We search 12 crystals that contain cadmium for one with a volume per atom of 19.20 Å³ within 0.70 Å³, calculating the volume per atom with PBE in VASP for one candidate at a time. The table below lists the mean atomic mass of each candidate, which is known beforehand.

| candidate | structure | mean atomic mass (u) |
|---|---|---|
| Cd3PbSe2S2 | Pm | 96 |
| CdZnS2 | R-3m | 60 |
| MgZn3CdO5 | Cm | 41 |
| Mg2TlCd | F-43m | 91 |
| ZnCd3Se4 | Pmm2 | 90 |
| Pr6MnCd16Pt7 | Fm-3m | 135 |
| LiCdP | half-Heusler | 50 |
| CdHgS2 | Pmm2 | 94 |
| CdCl2 | I-42d | 61 |
| CaZnCd2O4 | Cm | 49 |
| Mg2ZnCdO4 | Amm2 | 36 |
| MgCd2O3 | Cm | 50 |

In earlier results for crystals that contain cadmium, the volume per atom is mostly larger where the mean atomic mass is higher. This guides which candidate we examine next. The first candidate, Cd3PbSe2S2, gives 30.32 Å³. This is too high, so we turn to a crystal with a lower mean atomic mass: CaZnCd2O4, with 49 u, gives 15.95 Å³. A linear estimate from the last two points suggests a mean atomic mass near 60 u. The closest remaining candidate is CdZnS2, at 60 u, giving 18.66 Å³. This crystal is the one sought, and the search ends.